For HfNi2Si2 (I4/mmm), the aim is a density of states near the Fermi level of 0.481 states/eV per atom, within 0.006 states/eV per atom, by adjusting the biaxial strain in the (001) plane. Each run is calculated with PBE in VASP. No settings other than -2.4, -1.2, 0, +1.2 and +2.4 % were accessible to the calculations.

A first calculation at 0 % gives 0.526 states/eV per atom. The value exceeds the target, and the way to go is not yet known. A run at +2.4 % gives 0.485 states/eV per atom. This falls within the tolerance, which concludes the search.